### Single layers: looking for a given in-plane Young's modulus

The task is to find which of 8 single layers has an in-plane Young's modulus of 349.2 N/m, within 7.0 N/m. We calculate the in-plane Young's modulus for one candidate at a time with PBEsol in Quantum ESPRESSO.

For each candidate, the mean nearest-neighbour distance is known from previous calculations:

| candidate | mean nearest-neighbour distance (Å) |
|---|---|
| C | 1.419 |
| PbI2 | 3.213 |
| InS | 2.524 |
| B3P2N | 1.592 |
| Sb | 2.814 |
| MoO2 | 2.020 |
| AlB2N3 | 1.516 |
| TiSe2 | 2.532 |

For single layers, earlier results suggest that the mean nearest-neighbour distance and the in-plane Young's modulus move in opposite directions: a larger mean nearest-neighbour distance mostly means a lower in-plane Young's modulus. The choice of candidate follows this rule. The first candidate is PbI2, and its in-plane Young's modulus comes out as 13.7 N/m. Too low. We pick AlB2N3, whose mean nearest-neighbour distance is smaller at 1.516 Å, and obtain 184.9 N/m. That is too low, so we move to a crystal with a smaller mean nearest-neighbour distance: C, at 1.419 Å. It gives 345.3 N/m. This is the crystal we were looking for, so the search stops here.